# Screening crystals that contain platinum for a given density

Among 8 crystals that contain platinum, one is sought whose density equals 19.606 g/cm³ to within 0.400 g/cm³. Calculations with SevenNet-0 in SevenNet are made for a single candidate at a time. The candidates, with their previously known mean atomic masses, are these:

\begin{tabular}{lr}
\hline
candidate & mean atomic mass (u) \\
\hline
Co3Pt2Si3Ge2 (P3m1) & 79.6 \\
NbV2Pt (Ama2) & 97.5 \\
Fe2CoNi2Pt3 (Pmm2) & 109.2 \\
FePt2Ir (Heusler) & 159.6 \\
CoPt7 (Fm-3m) & 178.1 \\
MnFeNi9Pt (Amm2) & 69.5 \\
MnAl4Pt (I4/mmm) & 59.7 \\
EuPdPtAs2 (P4/nmm) & 120.7 \\
\hline
\end{tabular}

Earlier results for crystals that contain platinum show that those with a higher mean atomic mass mostly have a higher density, and this guides the choice of candidates. EuPdPtAs2 is taken first, and its density is 9.999 g/cm³. The value falls short of the target, so the next candidate should have a higher mean atomic mass. CoPt7, at 178.1 u, gives 19.363 g/cm³. This crystal is therefore the one being looked for.